Our aim is a volume per atom of 10.057 Å³ for Al3GaO6 (Cm), within 0.005 Å³, by choosing the strain along [001] under uniaxial stress. We find the right setting through SevenNet-l3i5 calculations done with SevenNet. Keep in mind that runs are possible at -0.8, 0, +0.8 and +1.6 % and at no other settings.

A first run at 0 % gives a value of 10.025 Å³.

The result is too low. Physics helps with the next choice here: stretching a crystal usually gives it more volume. Following this, we move to +0.8 %, which gives 10.056 Å³. Since this falls within the tolerance, the search ends after two runs.